The search looked for a net spin moment per atom of 0.983 μB, within 0.040 μB, among 11 crystals of space group Pmm2 that contain palladium. Each candidate was calculated in turn in GPAW at the PBEsol level. The following table lists the density of states near the Fermi level of every candidate, as obtained in earlier calculations.

| candidate | DOS within 0.2 eV of the Fermi level (states/eV per atom) |
|---|---|
| Co6NiPd | 0.952 |
| MnPdS2 | 0.511 |
| MnCoNi5Pd | 1.382 |
| MnFeNiPd | 0.887 |
| MnCoPdPt5 | 1.228 |
| CoNi2Pd | 1.398 |
| MnFePdPt | 0.873 |
| Co2Ni3Pd2Pt | 1.420 |
| FeCo6Pd | 0.923 |
| Ni2PdPt | 1.713 |
| FeCoNiPd | 1.022 |

Earlier results for crystals of space group Pmm2 that contain palladium showed that those with a higher density of states near the Fermi level mostly had a smaller net spin moment per atom, and this guided the choice of candidates.

FeCo6Pd was calculated first. Its net spin moment per atom was 1.584 μB.

The value lay above the target, so CoNi2Pd, with a higher density of states near the Fermi level (1.398 states/eV per atom), followed. It gave 0.869 μB.

From the last two results, a straight line gave a density of states near the Fermi level of about 1.322 states/eV per atom for the target. MnCoNi5Pd, at 1.382 states/eV per atom, was the nearest remaining crystal and gave 0.990 μB.

The crystal therefore met the requirement, and the search stopped here.